Search for a target Young's modulus among crystals that contain lithium

This section identifies which of 11 crystals that contain lithium has a Young's modulus of 57 GPa, within 7 GPa. The Young's modulus is calculated for one candidate at a time with SevenNet-l3i5 in SevenNet. Each candidate's mean nearest-neighbour distance has been determined in earlier calculations. The values are as follows.

| candidate | mean nearest-neighbour distance (Å) |
|---|---|
| Sr3LiTaO6 (R-3c) | 2.17 |
| LiPd (CsCl type) | 2.60 |
| Li2NbVO6 (R-3) | 1.93 |
| LiTa2AuO6 (R3) | 2.02 |
| Li5Br4Cl (I4/mmm) | 2.65 |
| LiInS2 (I4_1/amd) | 2.60 |
| Li2TaPO6 (P4/m) | 1.89 |
| Li2Lu (cubic Laves) | 3.03 |
| CsLiMoO4 (F-43m) | 2.06 |
| Li16Sb2N8O (R-3) | 2.03 |
| LiAg2AsO4 (I-42m) | 1.96 |

Among crystals that contain lithium, a larger mean nearest-neighbour distance has in earlier results mostly gone together with a lower Young's modulus, and the selection follows this relation. Calculated first, Li2NbVO6 has a Young's modulus of 197 GPa. A result above the target calls for a crystal with a larger mean nearest-neighbour distance. The next candidate, LiPd (2.60 Å), gives 53 GPa. This crystal is therefore the one sought, and the search ends.